# Strain along [010] under uniaxial stress needed for a given transverse strain in TiCoPt2Si4 (Pm)

Question: at which strain along [010] under uniaxial stress does the transverse strain of TiCoPt2Si4 (Pm) reach 0.404 %, within 0.050 %? Calculations with PBE in VASP answer it. Only the settings -1.5, -0.75, +0.75 and +1.5 % are available for runs.

At +1.5 % the first run gives -0.507 %. So far the value is too low, and a crystal that is stretched in one direction usually shrinks across it. Hence the next run uses +0.75 %. Result: -0.256 %. The last two runs give a linear estimate of about -1.22 %. At -1.5 %, the nearest available setting, the result is 0.533 %. The target lies between the results at -1.5 % and +0.75 %, so the next run is at -0.75 %. It gives 0.265 %. Neither -1.5 % nor -0.75 %, which are neighbours, gives a result within the tolerance of the target, although 0.404 % lies between their results. The best is -1.5 % at 0.533 %. Interpolating linearly gives about -1.14 % for the target.